At which pressure does the minimum optical phonon frequency of GaAlP2 (P3m1) come to 83 cm⁻¹, within 1 cm⁻¹? This was determined from PBEsol calculations in VASP. Within this study, runs can be made at 0, 2, 4 and 8 GPa and at no other setting.

We started at 0 GPa, which gives 86 cm⁻¹. 4 GPa was tried next, because the first run, made at the end of the range of settings, gave a value that was too high and left candidates on one side only. It gave 80 cm⁻¹. A straight line through the last two runs reaches the target at about 2.0 GPa. The nearest available setting, 2 GPa, gives 83 cm⁻¹. The result agrees with the target of 83 cm⁻¹ within the tolerance, so the search stopped here.